### The volume per atom of crystals that contain antimony and a search for a target value

This search covers 14 crystals that contain antimony. The target volume per atom is 23.93 Å³, with a tolerance of 0.70 Å³. One candidate at a time is calculated with PET-MAD-S 1.6, using UPET. The table below lists the mean atomic mass of each candidate. These values are already known.

```
candidate,structure,mean atomic mass (u)
Al2Tl2SbAsP2,Pm,90
Cu3AgSb4S8,Pm,65
Cd2Sn2Sb3P,C2,107
SrSiSb,R3,79
GeBiSbS4,I-4m2,76
AlBSb2,P-4m2,70
B3SbAs2,Imm2,51
Rb2NaSbCl6,Fm-3m,53
La4Bi3Sb,Pm-3m,163
Cu3SbS4,I-42m,55
GaIn2Sb3,P3m1,111
LiAu2Sb2,I4/mmm,129
AlGaSbN,Cm,58
AlB6Sb3N4,Cm,37
```

We use a rule from earlier results for crystals that contain antimony. In these crystals, the volume per atom mostly rises with the mean atomic mass. So a higher mean atomic mass points to a larger volume per atom.

Cu3SbS4 is the first candidate. It gives a volume per atom of 19.37 Å³.

The value is too low. We therefore choose a crystal with a higher mean atomic mass. That crystal is GeBiSbS4, with 76 u. It gives 23.92 Å³.

The result lies within the tolerance. So this is the crystal sought.